Among 11 crystals that contain hafnium, one with a formation energy of -0.76 eV/atom within 0.10 eV/atom is sought. Candidates are calculated one after another using PBE in the unnamed code.

Each candidate's volume per atom has been determined in earlier calculations. The values are as follows.

| candidate | structure | volume per atom (Å³) |
|---|---|---|
| Hf2Si2PBr | P4mm | 18.1 |
| HfNb2WO8 | C2/m | 12.1 |
| Hf2Pb2P3Cl3 | P-6m2 | 23.1 |
| ZrHfTi2O8 | P2 | 13.1 |
| Ba4ZrHf2PbO12 | I4/mmm | 15.3 |
| Hf4GeSnN8 | Pm | 15.6 |
| HfGaP2F | P-6m2 | 19.4 |
| Ba2HfNbO6 | P4/mmm | 14.4 |
| ZrHf2SnO8 | R3m | 11.2 |
| Hf2FeAgO6 | R3 | 12.5 |
| HfO2 | I4_1/amd | 14.3 |

For crystals that contain hafnium, previous results show a higher formation energy in most cases where the volume per atom is larger. This relation directs the search.

Hf4GeSnN8 is taken first and gives -0.88 eV/atom. Since the result is too low, Hf2Si2PBr is chosen next for its larger volume per atom (18.1 Å³). Its calculation yields -0.71 eV/atom. The result matches the target of -0.76 eV/atom within the tolerance, so this is the crystal that was looked for.